Setting the volume per atom of NaN3 (C2/m) by varying the pressure

We search for the pressure at which the volume per atom of NaN3 (C2/m) equals 11.87 Å³ within 0.10 Å³, using rev-vdW-DF2 in CP2K 2026.2. Runs can only be done at 0, 1.5, 3, 4.5 and 6 GPa. Nothing in between is available.

Starting at 0 GPa, the calculation returns 14.14 Å³. So far the result is too high. It is known that pressure lowers the volume per atom. This points to 3 GPa as the next setting, and it gives 12.65 Å³.

From a linear estimate through the last two points, the target lies near 4.6 GPa. The closest available setting, 4.5 GPa, yields 12.18 Å³. A straight line through the two latest runs crosses the target at about 5.5 GPa. The run at 6 GPa, nearest to this, gives 11.81 Å³. That is close enough to the target of 11.87 Å³, so the search stops here after four runs.

The following table summarizes every run so far, in chronological order.

```
pressure (GPa),volume per atom (Å³)
0,14.14
3,12.65
4.5,12.18
6,11.81
```